We look for the strain along [010] under uniaxial stress at which Nb4AsP3 (C2) has a density of 7.045 g/cm³, within 0.006 g/cm³, using MACE-MPA-0 in MACE. Keep in mind that runs can be done only at -3, -2, -1 and 0 %.

We start at 0 % and obtain 6.993 g/cm³. So far the result is too low, and stretching a crystal usually lowers its density. That points to -1 % as the next setting. It gives 7.026 g/cm³.

A straight line through the last two runs reaches the target at about -1.6 %. The nearest available setting is -2 %, which gives 7.058 g/cm³. There is no setting that works here. The target of 7.045 g/cm³ falls between the results for -2 % and -1 %, two neighbouring settings, and both miss it by more than the tolerance. -2 % is nearer, at 7.058 g/cm³. A straight-line estimate gives about -1.6 %.